For TaAlO4 (Cmc2_1), the biaxial strain in the (001) plane is changed until the mean nearest-neighbour distance comes to 1.8337 Å, within 0.0007 Å. Method: PBEsol. Program: the unnamed code. Runs are available only at -1.5, -0.75, 0, +0.75 and +1.5 %.

Starting at 0 % gives 1.8379 Å.

Current value: too high. It is known that stretching a crystal usually moves its atoms apart. That points to -0.75 %, which gives 1.8341 Å. The run at -0.75 % gives 1.8341 Å, which meets the target. Total: two runs.